The target is a band gap of 1.138 eV for InGaZnO4 (R3m), within 0.005 eV. The setting to vary is strain along [11-20] under uniaxial stress. Each run uses PBEsol in the unnamed code. The settings at which a calculation may be performed are restricted to -4.5, -3, -1.5 and 0 %.

At 0 %, the first run yields 1.173 eV. The first value was too high. It came from a setting at the end of the range. Every other setting lies on the same side. We try -3 % and get 1.107 eV. The last two runs give a straight line. That line hits the target at roughly -1.6 %. So the next run is at -1.5 %. It yields 1.141 eV. This result is within the tolerance. In total the search used three runs.

All runs are collected in the table below. The order is the order of calculation.

| strain (%) | band gap (eV) |
|---|---|
| 0 | 1.173 |
| -3 | 1.107 |
| -1.5 | 1.141 |